PtTe (NiAs type): setting the work function by means of thickness of a film with (10-10) faces

This section describes a search for the thickness of a film with (10-10) faces that brings the work function of PtTe (NiAs type) to 4.584 eV, within 0.006 eV. All runs use PBEsol in VASP 6.6.1. Runs can be carried out at 7.3, 11, 14.6 and 18.3 Å only.

The first run, at 14.6 Å, gives 4.693 eV. The target has been exceeded. A second point is needed to determine the direction, so a run at 18.3 Å follows, giving 4.705 eV.

Since the previous step led away from the target, the setting is moved to the other side, to 11 Å, where the result is 4.656 eV. Moving in the same direction as before, the next run is made at 7.3 Å. It gives 4.582 eV. This result is within the tolerance, and the search ends after four runs.